Target: a volume per atom of 35.38 Å³, within 0.80 Å³. Candidates: 11 crystals that contain magnesium. Method: SevenNet-0 in SevenNet, one calculation at a time. Candidates and their known mean atomic mass:

```
candidate          mean atomic mass (u)
MgCuO2 (P3m1)                        30
CaMgSnO4 (I4mm)                      35
MgZnTe2 (P-4m2)                      86
CaMgCdO3 (C2/m)                      37
MgCu4Sn (F-43m)                      66
MgIn (CsCl type)                     70
Mg4ZnO5 (R-3m)                       24
MgCd2O3 (Imm2)                       50
KMgBi (P4/nmm)                       91
MgZnCd2O4 (P-4m2)                    47
MgZrCdGeO6 (R3)                      40
```

The choice rests on earlier results for crystals that contain magnesium. In these, the mean atomic mass and the volume per atom mostly rise together.

For MgCu4Sn, the first candidate, the calculation gives 14.72 Å³.

The result is below the target. So the next pick is KMgBi, with a higher mean atomic mass of 91 u. It gives 35.30 Å³.

That is close enough to 35.38 Å³. This crystal is the answer.